## Band gap of Na2LiCo3O6 (C2/m) as a function of biaxial strain in the (001) plane

Which biaxial strain in the (001) plane brings the band gap of Na2LiCo3O6 (C2/m) to 0.958 eV, within 0.009 eV? PBE calculations in CP2K 2026.2 are made at several settings to find out. Runs are available only at -3, -1.5, 0, +1.5 and +3 %.

The first run, at +1.5 %, gives 0.827 eV.
Too low, but the direction is not yet known, so the next run is at 0 %. It gives 0.879 eV.
The direction was correct, the step too short. A run at -3 % gives 0.959 eV.
The target of 0.958 eV is met within the tolerance, and the search is complete.